# Finding the strain along [100] under uniaxial stress that gives LaPd2Ge2 (I4/mmm) a chosen volume per atom

The task is to find the strain along [100] under uniaxial stress at which the volume per atom of LaPd2Ge2 (I4/mmm) reaches 19.990 Å³, within 0.010 Å³. We answer this with SevenNet-0 calculations in SevenNet 0.13.0. Calculations are available only at the following settings: 0, +1, +2 and +3 %.

The first run, at 0 %, gives 19.864 Å³.

So far the result is too low, and stretching a crystal usually gives it more volume. The search therefore moves to +1 %, on the side that corrects this, and obtains 19.924 Å³.

A linear estimate based on the last two runs points to about +2.1 %. At +2 %, the closest setting available, we obtain 19.990 Å³.

This meets the target within the tolerance, and the search is complete after three runs.